## Finding the biaxial strain in its plane that gives SnS (single layer) a chosen minimum optical phonon frequency

For SnS (single layer), we look for the biaxial strain in its plane at which the minimum optical phonon frequency comes to 46.6 cm⁻¹, within 0.6 cm⁻¹. Each run is a calculation with LDA in the unnamed code. Calculations are available only at the following settings: -1.5, 0, +1.5 and +3 %.

The first run, at +3 %, gives 49.4 cm⁻¹. Since the first run already sat at one end of the range of settings and its value was too high, the remaining candidates all lie on one side of it. Of these, 0 % comes next, and it gives 42.2 cm⁻¹. From a straight line through the two most recent results, the target lies at about +1.8 %. So the next run is at +1.5 %, the nearest available setting. It gives 47.0 cm⁻¹. That is close enough to 46.6 cm⁻¹, and the search stops after three runs.